# Finding a crystal with a given Fermi velocity among crystals that contain hafnium

Below, 8 crystals that contain hafnium are examined one at a time until one has a Fermi velocity within 0.10 ×10⁵ m/s of 3.71 ×10⁵ m/s. Each Fermi velocity is calculated with revPBE in GPAW. The crystal structures were relaxed beforehand with a different method, PBEsol.

The following table lists the known mean atomic mass of each candidate.

```json
[
  {"candidate": "HfTiCN (P4/mmm)", "mean atomic mass (u)": 63},
  {"candidate": "HfTi (P4/mmm)", "mean atomic mass (u)": 113},
  {"candidate": "HfWCN (P4/mmm)", "mean atomic mass (u)": 97},
  {"candidate": "HfTiAg (I4mm)", "mean atomic mass (u)": 111},
  {"candidate": "HfAu2 (I4/mmm)", "mean atomic mass (u)": 191},
  {"candidate": "HfMoCN (P4/mmm)", "mean atomic mass (u)": 75},
  {"candidate": "HfVCN (P4/mmm)", "mean atomic mass (u)": 64},
  {"candidate": "ZrHfCN (P4/mmm)", "mean atomic mass (u)": 74}
]
```

We rely on a trend seen in earlier results for crystals that contain hafnium. Those with a higher mean atomic mass mostly have a lower Fermi velocity.

1. The search begins with HfTiAg, and the result is 4.06 ×10⁵ m/s.
2. The value is too high, which points to a higher mean atomic mass. The next choice, HfTi at 113 u, yields 3.73 ×10⁵ m/s.

So this is the crystal that was looked for, and no further candidates need to be checked.